Which biaxial strain in the (0001) plane gives SiC (P-6m2) a band gap of 1.358 eV, within 0.020 eV? To find out, we ran rev-vdW-DF2 calculations in Quantum ESPRESSO at several settings. Only the settings 0, +1.2, +2.4 and +3.6 % were available for the runs.

The first run, at 0 %, gives 1.594 eV. The starting setting was at one end of the range, and the value it produced is too high. This leaves only settings on one side to try. We therefore continue with +2.4 %, which yields 1.344 eV. The result is close enough to the target of 1.358 eV, and the search stops after two runs. An interpolation between the calculated points places the exact value of 1.358 eV near +2.27 %.